This section finds the biaxial strain in its plane giving ZrHfSnS6 (single layer) an ionisation energy of 6.69 eV, within 0.02 eV, using PBE calculations in VASP. The permitted settings are -1.2, 0, +1.2 and +2.4 %. No other values can be requested.

Starting value: 6.63 eV at 0 %. Below target, direction unknown. Next run at +1.2 %: 6.72 eV. The search ends without a match. The target 6.69 eV lies between the results for the adjacent settings 0 % and +1.2 %, and both are outside the tolerance. +1.2 % comes closest (6.72 eV). A straight line between the two results gives about +0.8 %.